# Which of the crystals of space group R3m has the wanted minimum optical phonon frequency

MACE-MPA-0 calculations in MACE are used to find, among 11 crystals of space group R3m, one with a minimum optical phonon frequency of 40.12 cm⁻¹. A result within 3.00 cm⁻¹ counts as a match. Candidates are calculated one by one.

For each candidate, the bulk modulus is known from earlier calculations. The values follow.

```json
[
  {"candidate": "Zn6CdO7", "bulk modulus (GPa)": 119},
  {"candidate": "Ge3Sn2Te4Se", "bulk modulus (GPa)": 28},
  {"candidate": "ZnGeN2", "bulk modulus (GPa)": 147},
  {"candidate": "Sc3AlGaN5", "bulk modulus (GPa)": 212},
  {"candidate": "LiAlTe2", "bulk modulus (GPa)": 29},
  {"candidate": "GaInAs2", "bulk modulus (GPa)": 53},
  {"candidate": "ZrTaSiC", "bulk modulus (GPa)": 130},
  {"candidate": "Zn3CdSiSnO8", "bulk modulus (GPa)": 151},
  {"candidate": "Ga5SbAs2P2", "bulk modulus (GPa)": 64},
  {"candidate": "MnFeNiPt", "bulk modulus (GPa)": 133},
  {"candidate": "Ag6SbPTe6", "bulk modulus (GPa)": 27}
]
```

The choice is guided by earlier results for crystals of space group R3m. In these, a higher bulk modulus mostly comes with a higher minimum optical phonon frequency. The search starts with Zn3CdSiSnO8. The result is 51.58 cm⁻¹. This is too high. A crystal with a lower bulk modulus is next: ZrTaSiC, with 130 GPa. It gives 100.36 cm⁻¹. The result for ZrTaSiC moved away from the target, against the rule of thumb. The bulk modulus is not all that counts. As the result exceeds the target, the next candidate should have a lower bulk modulus. Ag6SbPTe6, at 27 GPa, is chosen and yields 13.07 cm⁻¹. By a straight line through the last two results, the target lies at a bulk modulus of about 59 GPa. Among those not yet calculated, Ga5SbAs2P2 is closest, with 64 GPa. Its result is 39.14 cm⁻¹. This crystal is the one sought. The search ends.